### Search over pressure for a prescribed Fermi velocity in Cu (fcc)

The aim is to find the pressure at which the Fermi velocity of Cu (fcc) equals 10.92 ×10⁵ m/s to within 0.01 ×10⁵ m/s. Calculations were performed with PBEsol in Quantum ESPRESSO 7.5. Within this data set, the setting takes the values 0, 3, 6, 9 and 12 GPa only.

At 6 GPa, the first calculation yields 10.97 ×10⁵ m/s. Since the result exceeds the target and one run does not indicate the direction, a second calculation was made at 0 GPa. It yields 10.87 ×10⁵ m/s.

The last two results, connected by a straight line, meet the target at about 3.0 GPa. At 3 GPa, the closest available setting, the result is 10.92 ×10⁵ m/s. This meets the target within the tolerance, so the search terminates.